Biaxial strain in the (001) plane and the effective electron mass of Ba3ZrTi2O9 (Amm2)

We seek the biaxial strain in the (001) plane for which the calculated effective electron mass of Ba3ZrTi2O9 (Amm2) equals 1.077 mₑ within 0.002 mₑ. All runs use r2SCAN in VASP 6.6.1. Only the settings -1, 0, +1 and +2 % can be computed.

We begin at 0 %, which yields 0.763 mₑ. With the value below the target and no trend yet known, the next run is at −1 %. It yields 0.696 mₑ. The value moved away from the target, so the direction is reversed. At +2 % the result is 1.078 mₑ. The result lies within the tolerance of the target value, and the search stops after three runs. Interpolation between the calculated points puts exactly 1.077 mₑ near +1.99 %.